# Determination of the biaxial strain in the (10-10) plane at which ZnCO3 (R-3c) attains a target mean nearest-neighbour distance

The biaxial strain in the (10-10) plane at which the mean nearest-neighbour distance of ZnCO3 (R-3c) reaches 1.4649 Å, within 0.0010 Å, was sought by calculations at the PBE level with VASP. Only the settings -3, -2, -1 and 0 % can be used for the runs.

The first run, at 0 %, gave 1.4676 Å. A value that is too high has been obtained up to this point. Since stretching a crystal usually moves its atoms apart, the setting -2 % is selected next, and the result is 1.4556 Å. The target falls between the values obtained at -2 % and 0 %. An intermediate run at -1 % gave 1.4613 Å. Between -1 % and 0 %, which are neighbours among the available settings, the target of 1.4649 Å is passed, but neither of their results falls within the tolerance. The result closest to the target is that of 0 %, with 1.4676 Å. By a straight line between the two results, the target would be reached at about -0.4 %.